**Searching crystals of three elements for a target band gap**

I look among 11 crystals of three elements for one with a band gap of 1.15 eV within 0.10 eV, calculating each candidate in turn with vdW-DF-cx in SIESTA 5.4.2. The calculations start from structures previously relaxed with PBEsol. The table gives the known mean atomic mass of each candidate.

| candidate | structure | mean atomic mass (u) |
|---|---|---|
| WMo2N | P6_3/mmc | 97 |
| TaNbW2 | P2/m | 160 |
| Pb3Te2Se | P3m1 | 159 |
| GaAlP2 | P3m1 | 40 |
| Nb2CN | Imma | 53 |
| La5SbN4 | C2/m | 87 |
| Mg8Se3S5 | P3m1 | 37 |
| Ba3SiO5 | I4/mcm | 58 |
| NiIr2Si6 | I4/mmm | 68 |
| ZnSnO3 | R32 | 46 |
| Al3GaS6 | R-3 | 34 |

Earlier results for crystals of three elements show that those with a higher mean atomic mass mostly have a smaller band gap. I used this to choose among the candidates. Starting with TaNbW2, I obtain a band gap of 0.00 eV. Since the value is below the target, I choose WMo2N, whose mean atomic mass is lower at 97 u. Its result is 0.00 eV. That is too low, so I take a crystal with a lower mean atomic mass next: Nb2CN, with 53 u. It gives 0.00 eV. The result is too low. I move to a lower mean atomic mass and try Mg8Se3S5 (37 u), which gives 2.85 eV. A straight line through the last two results puts the target at a mean atomic mass of about 47 u. Of the remaining candidates, ZnSnO3 comes nearest (46 u), and it gives 1.16 eV. With this result, the search is complete. This is the crystal I was after.